Using UPET 0.3.1 with PET-OMat-S, 14 crystals that contain sulfur are screened one at a time for a shear modulus of 82.8 GPa, within 2.0 GPa.

For each candidate, the volume per atom is already known from earlier calculations:

| candidate | structure | volume per atom (Å³) |
|---|---|---|
| Co2GeSeS2 | P2_1 | 14.7 |
| Pb4Se3S | Pm-3m | 29.3 |
| Rb2Pt3Se2S2 | Fmm2 | 27.8 |
| Be3Hg2Se3S2 | R3m | 20.8 |
| GaCuTeS | Pm | 27.0 |
| SrSnS2 | P2_1/c | 27.5 |
| TaAg3Te2S2 | Cmm2 | 30.9 |
| Cd6SeS5 | Cm | 26.8 |
| HgS | rock salt | 21.7 |
| ZnCuS2 | C2/m | 17.1 |
| Ge4Se5S3 | C2 | 28.4 |
| AlInCdTe2S2 | C2 | 30.4 |
| NaIrS2 | P-3m1 | 18.4 |
| ZrHfS | Imm2 | 19.9 |

As earlier results for crystals that contain sulfur show, a larger volume per atom usually means a lower shear modulus. Candidates are chosen with this in mind.

A first calculation for ZrHfS returns 57.5 GPa. That is too low, so a crystal with a smaller volume per atom is next: ZnCuS2, with a volume per atom of 17.1 Å³. It gives 20.7 GPa. Contrary to the trend, ZnCuS2 moves the result away from the target. The search proceeds with volume per atom as a rough guide only. Next, Co2GeSeS2, picked for its smaller volume per atom of 14.7 Å³ because the last value was too low. It returns 84.0 GPa. The crystal meets the requirement, so no further candidates are checked. Total: three runs.